For Sc5AlIn2N8 (P2) I looked for the biaxial strain in the (001) plane that gives a mean nearest-neighbour distance of 2.1881 Å, accepting a deviation of up to 0.0010 Å. The calculations were done with SevenNet-0 in SevenNet. Runs are available only at -2.25, -1.5, -0.75 and 0 %.

My first setting was 0 %, which gives 2.1978 Å. The value so far is too high. Since stretching a crystal usually moves its atoms apart, I moved to −1.5 %, which gave 2.1845 Å.

A straight line through the last two runs reaches the target at about −1.09 %. The nearest available setting is −0.75 %, which gives 2.1914 Å. The search ends without a match. Between the neighbouring settings −1.5 % and −0.75 % the result crosses 2.1881 Å, but neither run is within tolerance. I record −0.75 % as the closest, with 2.1914 Å, and estimate by straight-line interpolation that 2.1881 Å would be reached at about −1.11 %.

The table below lists every run described above, in the order I made them.

| strain (%) | mean nearest-neighbour distance (Å) |
|---|---|
| 0 | 2.1978 |
| −1.5 | 2.1845 |
| −0.75 | 2.1914 |